The aim is the strain along [100] under uniaxial stress at which Mg2SiGeN4 (Pc) has an effective hole mass of 1.480 mₑ, within 0.005 mₑ. Runs with LDA in CP2K 2026.2 are used to find it. Runs are available only at -2, -1, 0, +1 and +2 %.

A first calculation at +1 % yields 1.450 mₑ. Too low, but the direction is not yet known, so the next run is at 0 %. It gives 1.422 mₑ. A linear estimate from the last two results puts the target near +2.1 %. The closest setting is +2 %, which gives 1.482 mₑ. This meets the target of 1.480 mₑ within the tolerance, and the search stops after three runs.